We seek the pressure for which the calculated refractive index of Rb2S (antifluorite) equals 1.847 within 0.004. All runs use PBEsol in Quantum ESPRESSO 7.5. Calculations are available only at the following settings: 0, 2, 4, 6 and 8 GPa.

Starting at 0 GPa, the calculation gives 1.807.

Since the first run sat at the end of the available range and fell short of the target, the remaining candidates all lie on one side. 4 GPa is taken next and yields 1.847. This agrees with the target of 1.847 to within the tolerance, which ends the search after two runs.